The biaxial strain in the (001) plane is sought at which ZrHf2RuN4 (Pmmm) has a density of 11.369 g/cm³ within 0.020 g/cm³. Each run is an r2SCAN calculation in VASP. The choice of setting is restricted to -1.6, -0.8, 0, +0.8 and +1.6 %.

At 0 %, the first result is 11.143 g/cm³.

So far the value is too low, and stretching a crystal usually lowers its density. This points to -1.6 %, which gives 11.361 g/cm³. The target 11.369 g/cm³ is met within the tolerance, which ends the search after two runs.